Choice of strain along the line at right angles to a shortest lattice vector under uniaxial stress for a target band gap in CaCdCl4 (single layer)

The task in this entry is to find the strain along the line at right angles to a shortest lattice vector under uniaxial stress at which the band gap of CaCdCl4 (single layer) comes to 4.035 eV, with a tolerance of 0.005 eV. I use PBE in VASP. Calculations can be done at -3, -1.5, 0, +1.5 and +3 % and at no other settings.

A first calculation at 0 % yields 4.063 eV.
Too high. To find the direction I need a second point, and at -1.5 % I obtain 4.080 eV.
The linear estimate through the last two points is +2.5 %. Taking the nearest available setting, +3 %, I obtain 3.998 eV.
A straight line through the last two runs reaches the target at about +1.0 %. The nearest setting available is +1.5 %, which gives 4.037 eV.
This is within the tolerance, so I stop here.